This search looks for the biaxial strain in the (10-10) plane giving NiAs (NiAs type) a mean nearest-neighbour distance of 2.4192 Å, with a tolerance of 0.0005 Å. Each run is a WC calculation in GPAW 26.7.0. The set-up allows -1.5, 0, +1.5 and +3 % only, so any answer has to come from one of these.

Starting at 0 %, the result is 2.4276 Å. -1.5 % was chosen next because stretching a crystal usually moves its atoms apart and the last value was too high. It comes out at 2.4192 Å. Inside the tolerance, so no further runs are needed. Two runs in all.